To find which of 12 crystals that contain magnesium reaches a band gap of 1.459 eV within 0.080 eV, calculations with LDA (VWN) in FLEUR MaX-R8.1 are made candidate by candidate. The crystal structures had been relaxed with rev-vdW-DF2 before these calculations.

Listed below is the mean atomic mass of every candidate, which is known in advance.

```
candidate,structure,mean atomic mass (u)
MgZn2SnO4,Cm,42.2
MgPbSeS,Pm,85.6
MgCdPb2O4,P4mm,76.9
MgCl2,R-3m,31.7
MgSnS2,P4mm,51.8
MgSnO2,P4mm,43.8
MgO,P4/mmm,20.2
MgS,rock salt,28.2
Mg2CdSnO4,Pm,43.0
MgPbO2,P4mm,65.9
MgSn3O4,P4mm,55.6
MgPbS2,R3m,73.9
```

For crystals that contain magnesium, earlier results indicate that the band gap is mostly smaller where the mean atomic mass is higher. The search uses this as a guide.

The search starts with MgPbSeS, which gives 0.000 eV.

The value falls short, so the choice falls on a lower mean atomic mass: MgPbO2 (65.9 u) yields 1.756 eV.

On a straight line through the two latest results, the target lies near a mean atomic mass of 69.2 u. Among the remaining candidates, MgPbS2 (73.9 u) is closest and yields 1.131 eV.

The search ends here without a suitable crystal. Its guiding rule, applied to the results obtained so far, points to a mean atomic mass between 65.9 u and 73.9 u, yet no remaining candidate lies in this interval. Closest was MgPbO2, with 1.756 eV.